### Dependence of the lattice parameter a of HfW3O8 (C2/m) on the share of W replaced by Ta

A search was made for the share of W replaced by Ta at which the lattice parameter a of HfW3O8 (C2/m) equals 9.8090 Å to within 0.0040 Å, using PBEsol as implemented in VASP. Only the settings 0, 33.3, 66.7 and 100 % can be examined, as the runs are restricted to these values.

The search begins at 0 %, where the value is 9.8961 Å. With the first run placed at one end of the range of settings and its result too high, the remaining candidates all lay on one side, and the following run, at 33.3 %, gave 9.8690 Å. Since the change was in the right direction but too small, a run at 66.7 % follows, which gives 9.8107 Å. This meets the target: at 66.7 % the value is 9.8107 Å, reached after three runs.